**Choice of biaxial strain in the (010) plane to reach a specified density for SnS (Cmcm)**

The aim is to find the biaxial strain in the (010) plane at which the density of SnS (Cmcm) reaches 4.80 g/cm³, to within 0.01 g/cm³. This is answered with optB88-vdW calculations in SIESTA. Calculations can be run only at the following settings: -2, -1, 0, +1 and +2 %.

At +2 %, the starting point, the result is 4.73 g/cm³. The value so far is too low. Since stretching a crystal usually lowers its density, the next setting lies on the side this indicates, and +1 % gives 4.81 g/cm³. This is within tolerance of the target, so the search ends here.